## Searching crystals of space group Cm that contain sulfur for a target maximum zone-centre phonon frequency without LO shift

Which of 8 crystals of space group Cm that contain sulfur has a maximum zone-centre phonon frequency without LO shift of 559 cm⁻¹, within 5 cm⁻¹? We calculate the maximum zone-centre phonon frequency without LO shift one candidate at a time with PBEsol in VASP. Earlier calculations give the volume per atom for every candidate, as the following table shows.

| candidate | volume per atom (Å³) |
|---|---|
| Sb4Te3S3 | 27.548 |
| Ga2Se2S | 23.270 |
| Al2Se2S | 23.400 |
| Zn2CdHgS4 | 22.056 |
| Na2MgSnSe3S | 28.591 |
| BeCu2SiSeS3 | 17.011 |
| Na2CdSnSe3S | 29.183 |
| In2Se2S | 27.596 |

Among crystals of space group Cm that contain sulfur, a larger volume per atom mostly goes with a lower maximum zone-centre phonon frequency without LO shift, according to earlier results. This guides which candidate we try.

The first candidate is Al2Se2S, and its maximum zone-centre phonon frequency without LO shift comes out as 424 cm⁻¹. The result is too low. Next comes BeCu2SiSeS3, whose volume per atom is smaller at 17.011 Å³, and it yields 558 cm⁻¹. That hits the target: BeCu2SiSeS3 gives 558 cm⁻¹, and the search ends after two runs.